The target is a volume per atom of 14.317 Å³ for BaSrHf2O6 (P4/mmm), within 0.010 Å³, and the variable to adjust is the biaxial strain in the (110) plane. Each run was a calculation with PBEsol in VASP. In practice, runs were possible at the following settings and no others: 0, +0.5, +1 and +1.5 %.

At 0 %, the first calculation gives 14.037 Å³.

It is known that stretching a crystal usually gives it more volume. As the result up to this point was too low, this pointed towards +0.5 %, which gave 14.130 Å³.

The last two runs, joined by a straight line, point to about +1.51 %. At +1.5 %, the closest setting to that, the value is 14.317 Å³.

This lies close enough to the target of 14.317 Å³, and the search was therefore stopped after three runs.